## Searching among crystals that contain tantalum for a crystal with a prescribed density

The aim of this numerical experiment is to find, among 11 crystals that contain tantalum, one whose density is 7.63 g/cm³ within 0.10 g/cm³. The density is calculated with PET-MAD-S 1.6+D3(BJ) in UPET, one candidate at a time.

The table below gives the known mean atomic mass of all candidates.

<table>
<tr><th>candidate</th><th>structure</th><th>mean atomic mass (u)</th></tr>
<tr><td>Li2TaNbO6</td><td>R3</td><td>38</td></tr>
<tr><td>TaNbO5</td><td>Pmn2_1</td><td>51</td></tr>
<tr><td>TaNbP2</td><td>P1</td><td>84</td></tr>
<tr><td>Ta2O5</td><td>Cmmm</td><td>63</td></tr>
<tr><td>TaVCdO6</td><td>P-1</td><td>49</td></tr>
<tr><td>TaNbP2</td><td>Cm</td><td>84</td></tr>
<tr><td>TaVWMoO11</td><td>R3m</td><td>46</td></tr>
<tr><td>TaNO</td><td>C2/m</td><td>70</td></tr>
<tr><td>TaAlO4</td><td>P-4m2</td><td>45</td></tr>
<tr><td>TaGaAs2Br2</td><td>Pm</td><td>93</td></tr>
<tr><td>K2TaNbS6</td><td>Fm-3m</td><td>54</td></tr>
</table>

In earlier results for crystals that contain tantalum, those with a higher mean atomic mass have mostly shown a higher density too, and the selection of candidates relies on this.

We begin with TaVWMoO11, and the calculation gives 5.24 g/cm³.

Because the last result is too low, we move to TaNO, whose mean atomic mass of 70 u is higher. The calculation yields 8.76 g/cm³.

The straight line through the last two results hits the target near 62 u in mean atomic mass. Of the crystals left, Ta2O5 is nearest, with 63 u. It comes out at 7.64 g/cm³.

This crystal thus meets the target within the tolerance, which concludes the search after three runs.